**Search among films that contain indium for a specified electron affinity**

Which of 12 films that contain indium has an electron affinity of 4.110 eV, to within 0.040 eV? Candidates are calculated one after another with r2SCAN in GPAW. Previous calculations give the following values of the band gap for the candidates.

\begin{tabular}{lrrr}
\hline
candidate & crystal structure & film & band gap (eV) \\
\hline
InAs(11-20) & wurtzite & 10.7 Å & 1.14 \\
InAgSe2(110) & I-42d & 8.6 Å & 1.42 \\
AlIn2As2P(010) & Imm2 & 18.7 Å & 1.32 \\
AlGaInAs3(11-20) & P3m1 & 4.2 Å & 2.06 \\
In3AsPN(11-20) & P3m1 & 7.9 Å & 0.83 \\
MgInBr3(001) & Pnma & 7.6 Å & 3.50 \\
AlIn2SbP2(010) & Imm2 & 8.6 Å & 0.85 \\
GaInAs2(11-20) & R3m & 4.2 Å & 1.93 \\
AlIn2Sb3(100) & I-4m2 & 4.6 Å & 1.34 \\
AlIn2P3(010) & Cc & 7.0 Å & 1.88 \\
AlIn2Sb2As(010) & Imm2 & 19.8 Å & 0.69 \\
Al2InSb2As(010) & Cm & 4.4 Å & 1.74 \\
\hline
\end{tabular}

For films that contain indium, previous results show a tendency for the electron affinity to be smaller where the band gap is larger. This is used to guide the search.

GaInAs2(11-20) is taken as the starting candidate, and its electron affinity is found to be 3.515 eV. With the value too low, AlIn2SbP2(010) is chosen next for its smaller band gap of 0.85 eV. The calculation returns 3.962 eV. Too low. The search turns to AlIn2Sb2As(010), whose band gap of 0.69 eV is smaller, and finds 4.104 eV. With this result inside the tolerance, the crystal sought has been found after three runs.